From a set of 10 crystals of space group P-4m2, a crystal with a mean nearest-neighbour distance of 2.4638 Å (tolerance 0.0200 Å) is sought. The calculations are carried out with MS2 in GPAW, for one candidate at a time. For all candidates, the mean atomic mass is available in advance, as shown below.

| candidate | mean atomic mass (u) |
|---|---|
| InCuSe2 | 84.1 |
| GaAlSb2 | 85.1 |
| GaBSb2 | 81.0 |
| B2SbP | 43.6 |
| Na2InAgP2 | 55.1 |
| CuInS2 | 60.6 |
| GaAlP2 | 39.7 |
| ScInN2 | 46.9 |
| InAlSb2 | 96.3 |
| GaBAs2 | 57.6 |

Earlier results for crystals of space group P-4m2 show that those with a higher mean atomic mass mostly have a larger mean nearest-neighbour distance. This trend guides the choice of the next candidate.

ScInN2 is taken as the starting candidate, and its mean nearest-neighbour distance is found to be 2.1188 Å.

With the value too low, GaBSb2 is chosen next for its higher mean atomic mass of 81.0 u. The calculation returns 2.4016 Å.

Linear estimation from the two latest results points to a mean atomic mass near 88.5 u. The remaining candidate closest to this is GaAlSb2 (85.1 u), for which the result is 2.6536 Å.

A straight line through the last two results puts the target at a mean atomic mass of about 82.0 u. Among the remaining candidates, InCuSe2 comes nearest, with 84.1 u, and it gives 2.4628 Å.

This is close enough to the target of 2.4638 Å, and the search concludes with this crystal after four runs.